Which of 8 crystals that contain silver has a Fermi velocity of 9.02 ×10⁵ m/s, within 0.30 ×10⁵ m/s? The Fermi velocity is calculated for one candidate at a time, with PW91 in FLEUR MaX-R8.1. Before these calculations, the structures were relaxed with PBE. Known values of the mean atomic mass for all candidates:

| candidate | structure | mean atomic mass (u) |
|---|---|---|
| CuAgSn2 | P-3m1 | 102.2 |
| GaNiAgPd | Cm | 85.7 |
| NiAgSn2 | P-3m1 | 101.0 |
| Ag2AuSn | Heusler | 132.9 |
| AgAuPd2 | C2/m | 129.4 |
| NiAg2Sn | Heusler | 98.3 |
| TiAg | CsCl type | 77.9 |
| CoAg | WC type | 83.4 |

The rule for crystals that contain silver is simple. A higher mean atomic mass mostly comes with a higher Fermi velocity. So mean atomic mass guides the search. GaNiAgPd is calculated first. Its Fermi velocity is 5.19 ×10⁵ m/s. That is too low. So a crystal with a higher mean atomic mass is next: CuAgSn2, with 102.2 u. It gives 10.21 ×10⁵ m/s. Linear estimate for the mean atomic mass: about 98.3 u. Nearest remaining candidate: NiAg2Sn, with 98.3 u. Result: 5.97 ×10⁵ m/s. A linear estimate from the last two results gives a mean atomic mass of about 101.1 u. The closest remaining candidate is NiAgSn2 (101.0 u). Its result is 7.47 ×10⁵ m/s. Step back over the results. The rule and the values so far bound the mean atomic mass from 101.0 u to 102.2 u. No untried candidate fits inside these bounds. Best value reached: 10.21 ×10⁵ m/s, for CuAgSn2. Runs made in total: four runs.